Using r2SCAN+D4 in the unnamed code, we look for the strain along [110] under uniaxial stress that brings the band gap of CaF2 (fluorite) to 8.026 eV, within 0.005 eV. The set of allowed settings is limited to -2, -1, 0, +1 and +2 %.

At 0 %, the first run gives a value of 8.067 eV.

The result lies too high. One point alone does not show the trend, so we add a run at -2 %, which yields 8.095 eV.

The last two runs define a straight line, which crosses the target at about +2.9 %. At +2 %, the nearest available setting, the result is 7.986 eV.

If we draw a straight line through the last two results, it meets the target at roughly +0.5 %. We use the closest setting, +1 %, and obtain 8.027 eV.

Since this is close enough to 8.026 eV, the search is complete.

The runs discussed above are gathered in the following table, listed in the order they were carried out.

| strain (%) | band gap (eV) |
|---|---|
| 0 | 8.067 |
| -2 | 8.095 |
| 2 | 7.986 |
| 1 | 8.027 |